I looked for the biaxial strain in the (0001) plane that gives Mg3Zn2CdO6 (P3m1) a volume per atom of 13.168 Å³, allowing 0.020 Å³ either way. The calculations use SevenNet-l3i5 in SevenNet. The available runs cover -2, -1, 0, +1 and +2 % and nothing in between.

I start at 0 % and get 13.041 Å³. With the value too low, I used what is known from physics: stretching a crystal usually gives it more volume. That pointed me to +2 %, and the run gave 13.252 Å³. From a straight line through the last two runs I expect the target near +1.2 %, so I go to +1 %, the closest available. The result is 13.156 Å³. That is close enough, so no further runs were needed.